The task is to find the share of Bi replaced by As at which AlGaBi2 (P-4m2) has a lattice parameter c of 6.14 Å, allowing a deviation of 0.03 Å. To do so, we perform calculations with PBEsol in GPAW 26.7.0. The available settings are limited to 0, 25, 50, 75 and 100 %, and the answer must be sought among these.

At 0 %, the calculated value is 6.34 Å. Since the first run sat at the edge of the available settings and its value was too high, the remaining settings all lie on one side. Of these, 50 % is tried next and gives 5.96 Å. Assuming a straight line through the two most recent points, we expect the target at about 26 %. The run at 25 %, the nearest available setting, gives 6.16 Å. The value agrees with the target of 6.14 Å within the tolerance, which concludes the search after three runs.

The table below lists all the runs described above, in the order in which they were carried out.

| share replaced (%) | c (Å) |
|---|---|
| 0 | 6.34 |
| 50 | 5.96 |
| 25 | 6.16 |